## Finding the pressure that gives Li6BrF5 (P2/m) a chosen band gap

Below, the pressure is varied for Li6BrF5 (P2/m) until its band gap lies within 0.03 eV of 3.78 eV. The calculations were done in VASP with PBE. Calculations are available only at the following settings: 0, 2, 4 and 6 GPa.

Starting at 0 GPa, we obtain 3.19 eV.

The first run was made at an extreme setting, and the result was below the target. Only one side of the range is left to try. With 4 GPa the value is 3.63 eV.

The last two runs, joined by a straight line, point to about 5.4 GPa. The nearest available setting is 6 GPa. It gives 3.80 eV.

With this result the target of 3.78 eV is met, and the search ends.